# Finding the strain along [010] under uniaxial stress at which HfTi3O8 (C2/m) has the desired uniaxial stress

Calculations with PBEsol, run in VASP, are used to find the strain along [010] under uniaxial stress that gives HfTi3O8 (C2/m) a uniaxial stress of -9.6 GPa within 1.0 GPa. The runs are restricted to the settings -3, -1.5, +1.5 and +3 %. Intermediate values cannot be computed.

Starting at +3 %, the result is 10.5 GPa.

It is known that more stretching needs more tensile stress. With the current value too high, this points to -1.5 % as the next setting, which gives -6.0 GPa.

By a linear estimate from the last two runs, the target lies near -2.5 %. The closest available setting, -3 %, gives -12.5 GPa.

Neither -3 % nor -1.5 % gives a result within the tolerance, although the target of -9.6 GPa lies between them and no setting exists between the two. Of these, -3 % is closer, with -12.5 GPa. By a straight line between the two results, the target would be reached at about -2.3 %.